## Which of the crystals of space group P3m1 has the formation energy I was after

The question is which of 13 crystals of space group P3m1 has a formation energy of -0.616 eV/atom, within 0.050 eV/atom. I calculated the formation energy one candidate at a time with MACE-MPA-0 in MACE 0.3.16.

For each candidate, the mean nearest-neighbour distance is known from earlier calculations and is shown below.

```
candidate   mean nearest-neighbour distance (Å)
GaCu                                     2.5860
Ti2NiCN2                                 2.0455
Al7Co4Cu3                                2.4622
Mg4TeS3                                  2.5179
Hf2TiNb3N6                               2.1941
ZnBeCdS3                                 2.2649
CuAgSnBi                                 2.7447
HfTa3P2C2                                2.3587
SiGe3                                    2.4390
Pb4Te2SeS                                2.9897
CaZn2AsP                                 2.5929
CoNiOsSi6                                2.3396
Al3CoAu                                  2.4705
```

In earlier results for crystals of space group P3m1, the ones with a larger mean nearest-neighbour distance mostly had a higher formation energy, which is what I used here.

For Al3CoAu, my first candidate, the formation energy is -0.448 eV/atom. This is too high, so a crystal with a smaller mean nearest-neighbour distance is next: HfTa3P2C2, with 2.3587 Å. It gives -0.593 eV/atom. That matches -0.616 eV/atom, so this is the crystal I was after, found in two runs.